### Crystals of space group Pm screened by minimum direct gap

Task: among 13 crystals of space group Pm, find one with a minimum direct gap of 1.077 eV (tolerance 0.080 eV). Method: rev-vdW-DF2, in VASP, one candidate per run. The table lists the mean nearest-neighbour distance of each candidate as obtained in earlier calculations.

| candidate | mean nearest-neighbour distance (Å) |
|---|---|
| MoSiAs2O8 | 1.732 |
| W2Mo2Te5S3 | 2.602 |
| Au2C2SN2O | 1.457 |
| Ge3PbS4 | 2.482 |
| Ag2C2SN2O | 1.477 |
| Cu2C2SN2O | 1.419 |
| Mg2CdSnO4 | 2.100 |
| GeSnSe2S2 | 2.542 |
| Pb8TeSe5S2 | 3.030 |
| WMoSe3S | 2.477 |
| Ga8Se7S | 2.451 |
| Zn5Sn3TeSe7 | 2.508 |
| Mg2CdSn5O8 | 2.116 |

The choice is guided by earlier results for crystals of space group Pm, in which those with a larger mean nearest-neighbour distance mostly have a smaller minimum direct gap.

First candidate: Cu2C2SN2O, with a minimum direct gap of 2.169 eV.

Since the last result is too high, the next candidate has a larger mean nearest-neighbour distance: Mg2CdSn5O8, at 2.116 Å, giving 1.089 eV.

The result matches the target 1.077 eV, so this is the crystal looked for. The search stops after two runs.